Search over biaxial strain in the (001) plane for a target minimum optical phonon frequency in MgZnO2 (P-4m2)

This record follows a search for the biaxial strain in the (001) plane that brings the minimum optical phonon frequency of MgZnO2 (P-4m2) to 178 cm⁻¹, within 1 cm⁻¹. All runs used PBE in VASP. Keep in mind that runs exist for -1.5, -0.75, 0, +0.75 and +1.5 % only.

The first run, at 0 %, gives 181 cm⁻¹. Too high. Since one point says nothing about the direction, we make a second run at +0.75 %, which gives 185 cm⁻¹. Drawing a straight line through the last two results, we expect the target at about -0.56 %. The run at -0.75 %, the nearest setting we can use, gives 177 cm⁻¹. With this result the target of 178 cm⁻¹ is met, and the search ends.